Strain along [100] under uniaxial stress required for a given volume per atom of Ga2SiS (I-42d)

The objective is a volume per atom of 21.74 Å³ for Ga2SiS (I-42d), to within 0.01 Å³, by adjusting the strain along [100] under uniaxial stress. Each run is a PBEsol calculation in SIESTA 5.4.2. Only the following settings can be evaluated: -1, 0, +1 and +2 %.

At +1 %, the initial run gives 21.80 Å³.

At this stage the result is too high. It is known that stretching a crystal usually gives it more volume. The search therefore moves to 0 %, where the value is 21.74 Å³. The result is close enough to the target, and the search stops after two runs.